Calculations (PBEsol+U, SIESTA) are used to find at which biaxial strain in the (001) plane the minimum direct gap of Zr2HfTiO8 (I-42m) equals 3.63 eV, to within 0.01 eV. Only the settings 0, +0.75, +1.5 and +2.25 % are available for calculation.

Run 1, at 0 %: 3.74 eV. Since the first run, at the outermost setting, came out too high, the search is confined to the settings on one side of it. The next run, at +1.5 %, gave 3.63 eV. This is within the tolerance, and the search ends.